### Steering NiCuAg4Sn2 (Pm) towards a target uniaxial stress through the strain along [100] under uniaxial stress

Calculations with PBEsol, run in VASP, are used to find the strain along [100] under uniaxial stress that brings the uniaxial stress of NiCuAg4Sn2 (Pm) to -0.37 GPa, allowing 0.03 GPa either way. Any answer has to come from a short list, since runs are available at -1, -0.5, +0.5 and +1 % and nowhere in between.

Starting at +0.5 %, we obtain 0.13 GPa. Because more stretching needs more tensile stress, a value that is too high points towards -1 %. Running that setting yields -0.36 GPa. This falls within the tolerance of the target, and the search ends after two runs.